**Which strain along [010] under uniaxial stress gives SnSiO4 (P2) the wanted volume per atom**

Target: a volume per atom of 13.09 Å³, within 0.02 Å³, for SnSiO4 (P2). Setting varied: strain along [010] under uniaxial stress. Method: PET-OMAD-S+D3(BJ) in UPET. Calculations are available only at -4.5, -3, -1.5 and 0 %.

Starting at −4.5 %, the value is 12.94 Å³.

It is known that stretching a crystal usually gives it more volume. The value so far is too low, so the search continues with −1.5 %, which yields 13.17 Å³.

By a linear estimate the target lies at about −2.5 %. The run at −3 %, the nearest setting, gives 13.05 Å³.

No available setting reaches 13.09 Å³ within tolerance. The target lies between the results for −3 % and −1.5 %, and −3 % is the closer, at 13.05 Å³. A linear estimate places the target at about −2.5 %.

All runs described above are listed below in the order they were made.

```
strain (%)  volume per atom (Å³)
−4.5                       12.94
−1.5                       13.17
−3                         13.05
```